The task is to find, among 9 crystals that contain oxygen, a crystal with a volume per atom of 19.1 Å³, within 0.2 Å³. Each candidate is calculated in turn with PET-OMat-S in UPET 0.3.1.

Here are the candidates together with their known mean atomic mass.

| candidate | mean atomic mass (u) |
|---|---|
| SrSiO3 (cubic perovskite) | 32.7 |
| Sr2PtS2O2 (Imm2) | 66.6 |
| ZrNb2GeO8 (Pmm2) | 39.8 |
| NaTlO2 (R-3m) | 64.8 |
| VFeO4 (Cmcm) | 28.5 |
| TiZnO3 (R-3) | 32.2 |
| Ta3NbO10 (Pmm2) | 56.8 |
| CO2 (P3_221) | 14.7 |
| ZnGeO3 (R-3) | 37.2 |

Earlier results give us a hint for crystals that contain oxygen. Those whose mean atomic mass is higher mostly have a volume per atom that is larger, so we pick candidates with that in mind.

1. For VFeO4, the first candidate, we obtain 12.4 Å³.
2. Too low. We move to NaTlO2, whose mean atomic mass is higher at 64.8 u, and get 14.1 Å³.
3. Since the result is below the target, we pick a crystal with a higher mean atomic mass, namely Sr2PtS2O2 (66.6 u). It gives 19.2 Å³.

This is close enough, so the search ends with this crystal after three runs.